**Identifying a crystal with a prescribed elastic constant C33 among crystals that contain lanthanum**

The question considered here is which of 16 crystals that contain lanthanum reaches an elastic constant C33 of 117 GPa to within 9 GPa. Calculations in SevenNet with SevenNet-l3i5 address it, candidate by candidate. Values of the formation energy, obtained in earlier calculations, are available for all candidates and are given below.

```
candidate           formation energy (eV/atom)
LiLaRu2O6 (P4/mmm)                     −1.6009
KLaZr2O6 (P4/mmm)                      −3.1331
LaAlPbO4 (I4mm)                        −2.5615
LaTaSe2O2 (R-3m)                       −1.7146
LaCeTa2S2 (P4mm)                       −0.7507
NaLaRu2O6 (P4/mmm)                     −1.6457
LaLuAl2O6 (P-3m1)                      −3.1808
La6ZnAlC2 (P4/mmm)                     −0.2053
LaY2ScO6 (P3m1)                        −3.3981
LaYCu2Sb4 (P4mm)                       −0.6782
KLaRu2O6 (P4/mmm)                      −1.6813
LaSc2BiO6 (P3m1)                       −2.7654
LaTi2TaO8 (I-4m2)                      −2.9603
La5YO9 (P3m1)                          −3.4331
RbLaHf2S6 (P4/mmm)                     −1.6186
LaMnZn2 (P4/mmm)                       −0.0512
```

In selecting candidates, use is made of the observation, based on earlier results for crystals that contain lanthanum, that a higher formation energy is mostly associated with a lower elastic constant C33. For KLaZr2O6, the first crystal considered, the elastic constant C33 comes out as 316 GPa. This value is too high, so a crystal with a higher formation energy is considered next: LaMnZn2, whose formation energy is −0.0512 eV/atom. It gives 113 GPa. This crystal is therefore the one that was sought, and the search ends after two runs.